For CuSbS2 (Pnma), the share of Cu replaced by Ag is varied until the lattice parameter b equals 3.860 Å within 0.005 Å. Each run uses r2SCAN in VASP 6.6.1. Runs are possible only at the following settings: 0, 25, 50, 75 and 100 %.

The first run, at 50 %, gives 3.835 Å.

Below target. To find the direction, the next run is made at 25 %, which gives 3.810 Å.

A straight line through the two latest results gives about 75 %. The nearest setting that can be used is 75 %. It gives 3.857 Å.

The value is within the tolerance. The search ends.

All runs are collected in the following table in chronological order.

| share replaced (%) | b (Å) |
|---|---|
| 50 | 3.835 |
| 25 | 3.810 |
| 75 | 3.857 |